This search uses GFN1-xTB in tblite to calculate the minimum optical phonon frequency of 10 crystals that contain silicon, one at a time, until one comes to 65.3 cm⁻¹ within 5.0 cm⁻¹. For every candidate, the mean atomic mass is known in advance, as the table shows.

| candidate | structure | mean atomic mass (u) |
|---|---|---|
| SiGe | Pmma | 50.4 |
| SiGe2 | fluorite | 57.8 |
| HfSi4GeN8 | R3m | 34.0 |
| Si5SnN8 | F-43m | 26.5 |
| SiSn | C2/c | 73.4 |
| Si4Sn | R3m | 46.2 |
| SiGe3 | R3m | 61.5 |
| ZrSi4GeN8 | R3m | 27.7 |
| TaSi3Ge4 | P-43m | 69.5 |
| Si5PbN8 | R-3m | 32.8 |

Previous results for crystals that contain silicon point to a simple pattern. Where the mean atomic mass is higher, the minimum optical phonon frequency is mostly lower, and the search follows that.

The search opens with SiSn, and the result is 19.1 cm⁻¹. The result is below the target. Moving to a lower mean atomic mass, we try SiGe2 (57.8 u), which gives 120.1 cm⁻¹. Using a linear estimate, a mean atomic mass of about 66.3 u should hit the target. The best match left is TaSi3Ge4, with 69.5 u, and its result is 42.8 cm⁻¹. Joining the last two results with a straight line suggests a mean atomic mass near 66.1 u. Among those left, SiGe3 is nearest with 61.5 u. It comes out at 57.3 cm⁻¹. The results so far, together with the search rule, narrow the wanted mean atomic mass to between 57.8 u and 61.5 u. Unfortunately, no candidate left to try falls there, so the search ends here. The closest value we saw was 57.3 cm⁻¹, for SiGe3.